Which pressure brings the lattice parameter c of ZnO (wurtzite) to 5.3110 Å? We accept results within 0.0100 Å. Each run is done with VASP at the PBE level. Only the settings 0, 5, 10 and 20 GPa are available for runs.

We start at 20 GPa. The result is 5.0993 Å. The last result is too low. The relevant physics is that pressure usually shortens the lattice parameters. 5 GPa lies on the side this suggests. Its result is 5.2410 Å. A linear estimate from the last two points puts the target near −2.4 GPa. We run 0 GPa, the closest setting. It gives 5.3059 Å. This value is close enough to the target of 5.3110 Å. The search took three runs.